ScN (rock salt) and the thickness of a film with (001) faces needed for a target work function

This search asks which thickness of a film with (001) faces gives ScN (rock salt) a work function of 3.820 eV, to within 0.005 eV. Each step is an LDA calculation in the unnamed code. We can compute the crystal only at 6.8, 11.3, 15.8 and 20.3 Å.

We start at 6.8 Å and obtain 3.757 eV.

The search starts at an extreme setting, and the value there is too low. That leaves only one direction to go. Setting 15.8 Å comes next and yields 3.821 eV. That meets the target of 3.820 eV within the tolerance, so no further runs are needed.